# Finding the strain along [11-20] under uniaxial stress that gives Y3Sc2AlN6 (P3m1) a target transverse strain

This search aims to find the strain along [11-20] under uniaxial stress at which Y3Sc2AlN6 (P3m1) attains a transverse strain of −0.3 %, to within 0.1 %, using PET-OMat-S calculations in UPET 0.3.1. Runs were possible at -2.4, -1.2, +1.2 and +2.4 % and at no other settings, which limits the question to these points.

Starting at +2.4 %, the calculation returns −0.6 %. The value so far was too low. Because a crystal that is stretched in one direction usually shrinks across it, the next run used −1.2 %, which gave 0.3 %.

Drawing a straight line through the last two results places the target near +1.2 %. The run at +1.2 %, the nearest possible setting, gives −0.3 %. That is close enough to the target of −0.3 %, and the search is complete after three runs.

For reference, the runs discussed so far are gathered below in the sequence in which they were performed.

```
strain (%)  transverse strain (%)
2.4                          −0.6
−1.2                          0.3
1.2                          −0.3
```